At which shear strain between [010] and [100] does the mean nearest-neighbour distance of Sc2TaNbO8 (P2) come to 1.962 Å, within 0.001 Å? This question is answered here with PET-OMat-S calculations in UPET. Only the settings 0, +2.25, +4.5 and +6.75 % were available for the runs.

The search begins at 0 %, where the result is 1.970 Å. Run one used an end setting and came out too high. That leaves settings on one side only. Next is +4.5 %, which gives 1.965 Å. A linear estimate from the last two runs puts the target near +7.2 %, so I chose the nearest available setting, +6.75 %, where the result is 1.962 Å. This meets the target: at +6.75 % the result is 1.962 Å, after three runs in total.